**Tuning the density of Nb3CN2 (P-3m1) by biaxial strain in the (0001) plane**

The task is to find the biaxial strain in the (0001) plane at which Nb3CN2 (P-3m1) has a density of 8.444 g/cm³, within 0.020 g/cm³. The runs use PBEsol in VASP. Only the following settings are available: -2.4, -1.2, 0, +1.2 and +2.4 %.

The first run is at 0 %. It gives 8.263 g/cm³. Because stretching a crystal usually lowers its density and the current value is too low, the next setting to try is −2.4 %. This yields 8.453 g/cm³.

That meets the tolerance, and the search stops after two runs. The runs, interpolated, place exactly 8.444 g/cm³ near −2.29 %.